# Picking a crystal by its minimum direct gap from crystals of three elements

Which of 10 crystals of three elements has a minimum direct gap of 3.624 eV, within 0.200 eV? I calculate the minimum direct gap with AM05 in ABINIT, one candidate at a time. Before these calculations, I relaxed the crystal structures with a different method, PBEsol. The mean atomic mass is known for all candidates. The table below shows it.

| candidate | structure | mean atomic mass (u) |
|---|---|---|
| GaInN2 | R3m | 53.1 |
| Al3GaO6 | R3 | 24.7 |
| MgBe2N2 | P-3m1 | 14.1 |
| SiGe3C4 | P-43m | 36.8 |
| NaAuO2 | Cmcm | 63.0 |
| SrZrO3 | I4/mcm | 45.4 |
| Zn2CdS3 | P3m1 | 56.6 |
| Si3GeO8 | C2/m | 23.7 |
| YAlO3 | I4/mcm | 32.8 |
| Ge4SnTe5 | Cm | 104.7 |

In earlier results for crystals of three elements, the mean atomic mass and the minimum direct gap mostly move in opposite directions: a higher mean atomic mass usually means a smaller minimum direct gap. I let this guide the search. My first calculation is for Zn2CdS3, which gives 1.502 eV. I need a higher value, so I go to a crystal with a lower mean atomic mass. For Al3GaO6, with 24.7 u, I get 4.922 eV. I draw a straight line through the last two points and read off a mean atomic mass of about 36.8 u. Among those left, SiGe3C4 (36.8 u) is nearest, and I get 1.686 eV. A straight line through the last two results puts the target at a mean atomic mass of about 29.6 u. Of the candidates left, YAlO3 comes nearest (32.8 u), and it gives 3.667 eV. This is the crystal I was looking for, so the search ends after four runs.